At which biaxial strain in the (111) plane does the minimum direct gap of MgO (rock salt) reach 5.620 eV, within 0.070 eV? We answer this with HSE06@PBE calculations in GPAW 26.7.0. All calculations start from structures relaxed with PBEsol. The calculations can be run at 0, +1.5, +3 and +4.5 % and at no other settings.

The first run, at 0 %, gives 6.516 eV. +1.5 % is tried next and gives 6.160 eV. It was the only direction left, because the first run used an extreme setting and its value was too high. The direction was right, the step too short. At +3 %, further on, the result is 5.816 eV. A straight line through the two latest runs hits the target near +3.9 %, so the next run is at +4.5 %. It gives 5.481 eV. Neither +3 % nor +4.5 % gives a result within the tolerance, although the target 5.620 eV lies between them and no setting lies in between. Of the two, +4.5 % is closer, with 5.481 eV. A linear estimate places the target at about +3.9 %.